**Which of the crystals that contain carbon has the wanted formation energy**

One at a time, 9 crystals that contain carbon are calculated with PBE in GPAW 26.7.0 until one has a formation energy of 0.95 eV/atom, within 0.06 eV/atom.

From earlier calculations, the candidates have the following values of volume per atom.

```
candidate  structure  volume per atom (Å³)
ZrTiC2        P4/mmm                  11.7
ZrC          WC type                  13.6
Sn2C           P-3m1                  23.1
SnC             P3m1                  16.4
TiTa2C3        P-3m1                  10.9
Ge3C             R3m                  17.9
Sc3CdC         Pm-3m                  19.0
TaNb4CN4       P-6m2                  11.0
Si12GeC3          R3                  14.9
```

Earlier results for crystals that contain carbon show that those with a larger volume per atom mostly have a higher formation energy. This guides the choice here, though the rule is drawn from crystals that contain carbon only.

The first candidate is ZrC, with a formation energy of -0.22 eV/atom. That is too low, so next comes a crystal with a larger volume per atom: Ge3C, at 17.9 Å³. It gives 0.56 eV/atom. Joining the last two points with a straight line gives a volume per atom near 20.0 Å³. Sc3CdC, with 19.0 Å³, is nearest among the rest and gives -0.51 eV/atom. The result for Sc3CdC moved away from the target, against the rule of thumb. So volume per atom is not all that counts. The search continues. Since the value is too low, Sn2C is chosen for its larger volume per atom of 23.1 Å³. Its result is 0.92 eV/atom. This is the crystal that was looked for, so the search ends here.